## Tuning the mean nearest-neighbour distance of ZnGeO3 (R3c) through the shear strain between [1-100] and [11-20]

We look for the shear strain between [1-100] and [11-20] that brings the mean nearest-neighbour distance of ZnGeO3 (R3c) to 1.892 Å (tolerance 0.001 Å), calculating with PBEsol in the unnamed plane-wave code. Only a fixed set of settings can be run here: 0, +1.8, +3.6 and +5.4 %.

We start at 0 % and get 1.899 Å.

We started at the end of the range, and the result came out too high. That leaves settings on one side only. Next is +1.8 %, which gives 1.895 Å.

A linear estimate from the last two points puts the target near +3.2 %. We run the closest available setting, +3.6 %, and get 1.892 Å.

That is within the tolerance, so the search stops here.

Below is a summary of the runs, in the sequence they were carried out.

| strain (%) | mean nearest-neighbour distance (Å) |
|---|---|
| 0 | 1.899 |
| 1.8 | 1.895 |
| 3.6 | 1.892 |